We calculate the bulk modulus of 12 crystals that contain sulfur one by one with PBE in CP2K until one reaches 36 GPa within 5 GPa. The table below collects the volume per atom of every candidate from earlier calculations.

| candidate | volume per atom (Å³) |
|---|---|
| TiWSeS (P3m1) | 15.71 |
| Rb4SnS4 (P-43m) | 36.05 |
| KYS2 (R-3m) | 26.08 |
| Ta2S5 (Cmmm) | 24.44 |
| FeS2 (Pnnm) | 13.73 |
| CdHgTeS (P3m1) | 31.86 |
| Sr2SeS (P4/mmm) | 29.74 |
| LiGaS2 (R-3m) | 16.90 |
| InPS4 (I-4) | 25.81 |
| TaNbS8 (P422) | 19.02 |
| ZnS (wurtzite) | 20.30 |
| ZnHgSiS4 (I-4) | 23.33 |

Earlier results for crystals that contain sulfur show that those with a larger volume per atom mostly have a lower bulk modulus. This guides the choice of candidates.

We calculate Ta2S5 first and obtain 77 GPa.

This is too high, so we turn to a crystal with a larger volume per atom: Sr2SeS, with 29.74 Å³, which gives 44 GPa.

The last two results, joined by a straight line, point to a volume per atom of about 31.02 Å³. Among the candidates left, CdHgTeS with 31.86 Å³ is nearest, and its result is 39 GPa.

With this value within the tolerance, the search has found its crystal after three runs.